# Finding the share of S replaced by Se that gives SnS2 (Fd-3m) the wanted mean nearest-neighbour distance

The question addressed here is at which share of S replaced by Se the mean nearest-neighbour distance of SnS2 (Fd-3m) reaches 2.699 Å, within 0.007 Å, and calculations with VASP 6.6.1 at the rev-vdW-DF2 level are used to answer it. Because runs can be performed only at 0, 25, 62.5, 87.5 and 100 %, the discussion that follows is confined to these settings.

The search begins at 0 %, where the result is 2.591 Å.

A value that is too low at the very end of the range leaves only the settings on one side to be tried, and the search accordingly moved to 62.5 %, where the result was 2.657 Å.

Moving in the right direction without yet reaching the target, the search proceeds to 87.5 %, where the result is 2.695 Å.

This lies within the tolerance, and the search ended there.